Calculations at the PBEsol level in VASP are used here to find at which biaxial strain in the (001) plane the mean nearest-neighbour distance of MgZn2CdS4 (I-42m) equals 2.3801 Å, within 0.0007 Å. The available settings are 0, +0.75, +1.5 and +2.25 %, and runs at settings in between are not possible.

A first run at +0.75 % comes out at 2.3756 Å.
At present the value is too low. Physics tells us that stretching a crystal usually moves its atoms apart, so +1.5 % comes next. Its result is 2.3802 Å.
Here the result falls within the tolerance around the target 2.3801 Å, and the search ends.